For SnS2 (CdI2 type), we look for the share of Sn replaced by Si giving a lattice parameter a of 3.66 Å, accepting results within 0.01 Å. The calculations use r2SCAN+rVV10 in the unnamed code. Calculations can be carried out only at 0, 5.56, 11.11 and 16.67 %, so any answer is restricted to these settings.

The search begins with a run at 16.67 %. The result is 3.60 Å.

With the first run at the limit of the range giving too low a value, the remaining settings all lie on one side of it. Of these, 5.56 % is taken next. The result is 3.64 Å.

The last two runs, joined by a straight line, point to about 0.0 %. Running at the nearest available setting, 0 %, gives 3.66 Å.

As this falls within the tolerance, the search is complete after three runs.